# Al2O3 (C2/m): setting the minimum direct gap with the thickness of a film with (100) faces

The question here is at which thickness of a film with (100) faces the minimum direct gap of Al2O3 (C2/m) reaches 6.23 eV, within 0.01 eV. We answer it with HSE06@PBE calculations in GPAW 26.7.0. Before these calculations, all structures were relaxed with r2SCAN. The available settings are limited to 5.7, 11.5, 17.2 and 22.9 Å.

Our first try is at 17.2 Å, which gives 6.47 eV. Since the value is too high and one run shows no direction, we add a run at 22.9 Å. It comes out at 6.50 eV. That moved away from the target. The next run is on the other side, at 11.5 Å, and gives 6.43 eV. The last step went the right way but not far enough, so we go on to 5.7 Å. It gives 6.22 eV. This is close enough to the target, and no further runs are needed.